Reaching a target mean nearest-neighbour distance for BeSe (zinc blende) by varying the share of Se replaced by S

This section asks which share of Se replaced by S gives BeSe (zinc blende) a mean nearest-neighbour distance of 2.16 Å, within 0.01 Å. Each run is a PBE calculation in GPAW 26.7.0. Runs can be carried out at 0, 25, 50, 75 and 100 % but not in between or beyond these settings.

At 0 %, the starting point, the result is 2.25 Å. With the first run already at an end of the range and its value too high, there was just one direction left to go. Moving that way to 25 % gave 2.18 Å. We are heading in the right direction but are not there yet. A run at 50 %, further along, gives 2.16 Å. This meets the tolerance, and the search ends here, having taken three runs in total.